Using PBEsol in VASP, I searched for the biaxial strain in the (0001) plane at which the static permittivity of KCaCO3F (P-6m2) equals 7.7, within a tolerance of 0.1. Runs are possible only at the following settings: -3.6, -2.4, -1.2 and 0 %.

The first run, at 0 %, gave 8.4. With the extreme setting of the first run giving too high a result, every remaining candidate lay on a single side of it. Of these, −2.4 % was tried next, and the calculation returned 7.1. A linear estimate from the last two runs places the target at about −1.3 %. I ran the nearest available setting, −1.2 %, and obtained 7.7. With this result the target is met within the tolerance, after three runs.

All runs referred to so far appear in the table below, in the sequence in which they were performed.

```
strain (%)  static relative permittivity
0                                    8.4
−2.4                                 7.1
−1.2                                 7.7
```